Here we search among 8 crystals of four elements for one with a maximum zone-centre phonon frequency without LO shift of 566.2 cm⁻¹, within 20.0 cm⁻¹. Each candidate is calculated in turn with SevenNet-0 in SevenNet 0.13.0. Earlier calculations provide the mean nearest-neighbour distance of every candidate. We collect them in the following table.

```
candidate	structure	mean nearest-neighbour distance (Å)
Ca2NbBiO6	Amm2	2.03
HfSiSn2O8	P3m1	1.80
Ba3CdSb2O9	P-3m1	2.21
SrTiAl2O6	R32	1.91
CaHgSO	P6_3mc	2.33
Sr2HfCrO6	Fm-3m	2.13
NiPdSiGe	P4mm	2.49
Ca2CuWO6	Fm-3m	2.11
```

Previous results for crystals of four elements point to a simple trend, in which those with a larger mean nearest-neighbour distance mostly have a lower maximum zone-centre phonon frequency without LO shift. The choice of candidates follows this trend.

1. For the first candidate, HfSiSn2O8, the calculation gives 1068.4 cm⁻¹.
2. Too high, so we move to a larger mean nearest-neighbour distance and try Ba3CdSb2O9 (2.21 Å). Its result is 708.2 cm⁻¹.
3. The straight line through the last two results meets the target at a mean nearest-neighbour distance of about 2.37 Å, so CaHgSO, with 2.33 Å, comes next. It gives 463.1 cm⁻¹.

After three runs, the search stops without finding the crystal. The rule behind the search places its mean nearest-neighbour distance between 2.21 Å and 2.33 Å, and no candidate left untried has a value there. The nearest we came was CaHgSO, with 463.1 cm⁻¹.